It is to be found which of 12 crystals that contain zinc reaches a band gap of 2.15 eV to within 0.06 eV. For this, PBEsol+D3 calculations in GPAW are run on one candidate at a time. Before the values were calculated, the structures were relaxed with PBE.

Each candidate is listed below with its mean atomic mass, which was known beforehand.

| candidate | structure | mean atomic mass (u) |
|---|---|---|
| ZnO | P4_2/mnm | 40.7 |
| ZnSe | zinc blende | 72.2 |
| MgZn2HgS4 | P3m1 | 60.5 |
| MgZn7S8 | P3m1 | 46.2 |
| MgZn2TeS2 | Imm2 | 57.8 |
| ZnBeO2 | Pmn2_1 | 26.6 |
| BaZnSbF | P4/nmm | 85.9 |
| Zn4TeSe3 | P-43m | 78.3 |
| Zn3CdTe2S2 | P-4m2 | 78.5 |
| Zn2SiGeN4 | Pc | 35.9 |
| MgZn3Te4 | Pmm2 | 91.4 |
| ZnSeO4 | Cmcm | 34.7 |

Among crystals that contain zinc, a higher mean atomic mass has mostly been found together with a smaller band gap in earlier results. The choice of the next candidate is guided by this.

A first calculation was made for Zn4TeSe3, giving 0.88 eV. Since the result was too low, ZnO was chosen next for its lower mean atomic mass of 40.7 u. A value of 0.64 eV was obtained. Contrary to the rule of thumb, ZnO gave a value further from the target, which shows that the mean atomic mass does not decide the matter alone. The search was then continued. To bring the result up, a candidate with a lower mean atomic mass is needed. The next calculation is for ZnBeO2, with a mean atomic mass of 26.6 u, and gives 2.19 eV. The result matches the target, 2.15 eV, and this crystal is accepted. The search is completed after three runs.